This search looked among 8 crystals that contain lithium for one with a density of 8.0 g/cm³, within 0.2 g/cm³, calculating one candidate after another with PBEsol in GPAW.

The mean atomic mass of each candidate was already known and is listed below.

| candidate | structure | mean atomic mass (u) |
|---|---|---|
| Li4ZnCdCl8 | F-43m | 34.94 |
| Li6SbAs | P4/mmm | 29.79 |
| LiAlTe2 | R3m | 72.28 |
| Li4AlGa3C4 | P-43m | 26.00 |
| LiMgHBr2 | P2/m | 38.41 |
| LiHg2 | P6/mmm | 136.04 |
| NaLiS | P6_3/mmc | 20.66 |
| LiTaS3 | R3c | 56.81 |

Previous results for crystals that contain lithium indicated that the density mostly rose with the mean atomic mass, those with a higher mean atomic mass having a higher density. The search followed this. The search began with LiMgHBr2, which gave 3.2 g/cm³. The result was too low. Next came LiAlTe2, with a higher mean atomic mass of 72.28 u, which gave 4.1 g/cm³. This was too low, so a crystal with a higher mean atomic mass came next: LiHg2, whose mean atomic mass was 136.04 u. It gave 10.9 g/cm³. No untried candidate was found with a mean atomic mass between 72.28 u and 136.04 u, the range in which the results and the search rule placed the wanted crystal. The nearest value recorded was 10.9 g/cm³, for LiHg2. The search was closed at that point.